Which of the crystals of two elements has the wanted minimum direct gap?

Using r2SCAN calculations in GPAW 26.7.0, one crystal at a time, we look among 11 crystals of two elements for a minimum direct gap of 2.4 eV, within 0.1 eV. The crystal structures used here had been relaxed beforehand with another method, r2SCAN+D3(BJ). For each candidate we already know the mean atomic mass, as shown in the following table.

| candidate | mean atomic mass (u) |
|---|---|
| BaS2 (Cmce) | 67.15 |
| BrF3 (Cmc2_1) | 34.22 |
| As2Te3 (C2/m) | 106.53 |
| RuSe2 (Pa-3) | 86.34 |
| InTe (P6_3/mmc) | 121.21 |
| BiI (C2/m) | 167.94 |
| AlTe (C2/m) | 77.29 |
| SiH (P-3m1) | 14.55 |
| HgBr2 (Cmc2_1) | 120.13 |
| WO3 (Cmcm) | 57.96 |
| MoS2 (P6_3/mmc) | 53.36 |

For crystals of two elements, earlier results indicate that mean atomic mass and minimum direct gap mostly run against each other. A higher mean atomic mass tends to mean a smaller value of minimum direct gap, and we let this steer the search.

We start with BrF3, for which the calculation gives 3.0 eV. The value lies above the target, so the next candidate should have a higher mean atomic mass. We take BaS2, with 67.15 u, and obtain 2.3 eV. The result meets the condition, so this is the crystal sought, found after two runs.